## Finding a crystal with a target band gap among crystals that contain hafnium

We want to find which of 13 crystals that contain hafnium has a band gap of 0.91 eV, within 0.04 eV. We calculate the band gap for one candidate at a time with PBE in Quantum ESPRESSO 7.5. Before these calculations, we relax the crystal structures with PBE+D3(BJ). The table below lists the known mean atomic mass of each candidate.

```json
[
  {"candidate": "Hf2TiS6", "structure": "C2/m", "mean atomic mass (u)": 66.36},
  {"candidate": "Hf3Te2SeS3", "structure": "P31m", "mean atomic mass (u)": 107.31},
  {"candidate": "HfSiTe", "structure": "P4/nmm", "mean atomic mass (u)": 111.39},
  {"candidate": "Hf3SeS5", "structure": "P3m1", "mean atomic mass (u)": 86.08},
  {"candidate": "Hf5Se8S2", "structure": "P3m1", "mean atomic mass (u)": 105.89},
  {"candidate": "ZrHf4Se8S2", "structure": "P-3m1", "mean atomic mass (u)": 100.07},
  {"candidate": "HfMoTeSe3", "structure": "P3m1", "mean atomic mass (u)": 106.49},
  {"candidate": "HfNCl", "structure": "Pmmn", "mean atomic mass (u)": 75.98},
  {"candidate": "ZrHfSe3S", "structure": "P3m1", "mean atomic mass (u)": 89.78},
  {"candidate": "HfTiSe3S", "structure": "P3m1", "mean atomic mass (u)": 82.56},
  {"candidate": "Hf5Se8S2", "structure": "P-3m1", "mean atomic mass (u)": 105.89},
  {"candidate": "HfSe2", "structure": "CdI2 type", "mean atomic mass (u)": 112.14},
  {"candidate": "HfS2", "structure": "CdI2 type", "mean atomic mass (u)": 80.87}
]
```

For crystals that contain hafnium, earlier results link a higher mean atomic mass to a smaller band gap in most cases, and this guides the choice.

For the first candidate, Hf5Se8S2 (P3m1), we obtain 0.31 eV.

This is below the target, so we pick a crystal with a lower mean atomic mass next: ZrHfSe3S, with a mean atomic mass of 89.78 u. It gives 0.24 eV.

With ZrHfSe3S, the result moves the wrong way, contrary to the rule of thumb. This shows that more than the mean atomic mass matters, so we keep searching. Because the result is too low, we move to a lower mean atomic mass and choose HfNCl (75.98 u). Its result is 2.21 eV.

Drawing a straight line through the last two points, we find the target at a mean atomic mass of roughly 85.09 u. We choose Hf3SeS5, whose mean atomic mass of 86.08 u lies closest, and obtain 0.50 eV.

The last two results suggest, by a straight line, a mean atomic mass of about 83.66 u for the target. Among the candidates left, HfTiSe3S (82.56 u) is nearest, and its result is 0.00 eV.

Against the rule of thumb, HfTiSe3S takes us further from the target. The mean atomic mass alone does not decide the outcome, and we go on. To raise the result, we look for a crystal with a lower mean atomic mass. HfS2, at 80.87 u, gives 0.90 eV.

The search stops here, after six runs, because this crystal meets the target closely enough.